The target is a mean nearest-neighbour distance of 2.579 Å for TaNbAsP (Imm2), within 0.001 Å, and the setting to find is the biaxial strain in the (001) plane. The runs used PBE in VASP 6.6.1. Settings other than 0, +0.8, +1.6 and +2.4 % cannot be run.

Run one, at 0 %: 2.563 Å. The value so far is too low. Since stretching a crystal usually moves its atoms apart, the next run was +1.6 %, which gave 2.579 Å. This meets the target of 2.579 Å within the tolerance, and the search stops after two runs.